Target: a density of 3.481 g/cm³ for LiMnPO4 (Pnma), within 0.010 g/cm³, to be reached by adjusting the biaxial strain in the (001) plane. Runs use PBE in VASP 6.6.1. Runs are possible only at -2.4, -1.2, 0, +1.2 and +2.4 %.

Starting at 0 %: 3.366 g/cm³. Stretching a crystal usually lowers its density. With the current value too low, that points to -2.4 %, which gives 3.481 g/cm³. The search ends with this run, as the result lies within the tolerance.